# Strain along [110] under uniaxial stress and the uniaxial stress of GaP (zinc blende)

Calculations with r2SCAN in VASP are used to identify the strain along [110] under uniaxial stress that brings the uniaxial stress of GaP (zinc blende) to 1.378 GPa, within 0.300 GPa. Results can be obtained at -2, -1, +1 and +2 %, and at no other settings.

A first calculation is carried out at −1 % and returns −1.540 GPa. The result so far is too low. The relation that more stretching needs more tensile stress determines the side on which the search continues, and the calculation at +1 % yields 1.451 GPa. With this result the target of 1.378 GPa is met within the tolerance, and the search is complete. The exact target of 1.378 GPa would, according to interpolation between the runs, be attained at about +0.95 %.